**Screening crystals that contain gallium by formation energy**

I look for a formation energy of -1.60 eV/atom, within 0.06 eV/atom, among 11 crystals that contain gallium. The calculations are done with PBE in CP2K, one crystal at a time.

Earlier calculations give me the mean nearest-neighbour distance for each candidate, as follows.

| candidate | mean nearest-neighbour distance (Å) |
|---|---|
| AlGaInSb2As (Cm) | 2.6141 |
| GaSb (Pmmn) | 2.9030 |
| Al2Ga2Sb3As (R3m) | 2.6187 |
| Sc5GaN6 (Cm) | 2.0894 |
| LaYGa4Pt4 (P4mm) | 2.6644 |
| Al3GaSb2P2 (P-4m2) | 2.5167 |
| YGaN2 (P4/mmm) | 2.3336 |
| Ga4In4TeSe6S (Amm2) | 2.6368 |
| Y2GaInO6 (P-6m2) | 2.0894 |
| Ga3AsP2 (C222_1) | 2.4119 |
| AlGa2SbAs2 (I-4m2) | 2.5402 |

Earlier results tell me that, for crystals that contain gallium, the formation energy mostly follows the mean nearest-neighbour distance. This guides which candidate I try next.

I start with Ga3AsP2, whose formation energy comes out at -0.42 eV/atom.

The result is too high. The next candidate should have a smaller mean nearest-neighbour distance, so I take Sc5GaN6, with 2.0894 Å, and obtain -1.60 eV/atom.

That meets the target -1.60 eV/atom within the tolerance, so the search ends with this crystal.